# Strain along [0001] under uniaxial stress needed for the target volume per atom of ZrTaC2 (R-3m)

This report tracks a search for the strain along [0001] under uniaxial stress that brings the volume per atom of ZrTaC2 (R-3m) to 11.650 Å³ within 0.010 Å³, using PBEsol in VASP 6.6.1. The available settings are limited to -2, -1, 0, +1 and +2 %.

The first run, at 0 %, gives 11.764 Å³. So far the result is too high, and stretching a crystal usually gives it more volume. The search therefore moves to -2 %, giving 11.646 Å³.

That lies within tolerance of the target of 11.650 Å³. The search ends after two runs. Exactly 11.650 Å³ would follow at about -1.93 %, interpolating between the runs.